For ZrTi2VSi4 (Pmm2), the aim is to locate the pressure at which the lattice parameter c equals 4.52 Å within 0.01 Å. The runs below were done with LDA in CP2K. For this question the available runs cover 0, 4, 8 and 16 GPa only.

Starting at 0 GPa, the calculation gives 4.54 Å.

Given that pressure usually shortens the lattice parameters, a result that is too high calls for a move toward 8 GPa. The run there gives 4.40 Å.

The results at 0 GPa and 8 GPa enclose the target. The run at 4 GPa, which lies between them, comes out at 4.47 Å.

Although 0 GPa and 4 GPa are adjacent settings whose results enclose the target of 4.52 Å, neither falls within the tolerance, so the search finds no match. Of the two, 0 GPa comes closest at 4.54 Å. A linear interpolation between them suggests the target would be reached near 1.1 GPa.